Goal: the pressure at which the Fermi velocity of InCu2Au (F-43m) reaches 13.43 ×10⁵ m/s, within 0.02 ×10⁵ m/s. Calculations use PBEsol in SIESTA. The choice is limited to 0, 4, 8, 12 and 16 GPa. Runs at other settings are not possible.

First setting 12 GPa. The value comes out as 13.40 ×10⁵ m/s. The value lies below the target. A second run at 4 GPa should show the direction. It gives 13.19 ×10⁵ m/s.

The change was in the wrong direction. A run at 16 GPa, on the other side, gives 13.49 ×10⁵ m/s. The target 13.43 ×10⁵ m/s lies between the results for 12 GPa and 16 GPa. These two are neighbours among the available settings. Both results are outside the tolerance. The closest is 12 GPa, at 13.40 ×10⁵ m/s. Linear interpolation puts the target at about 13.3 GPa.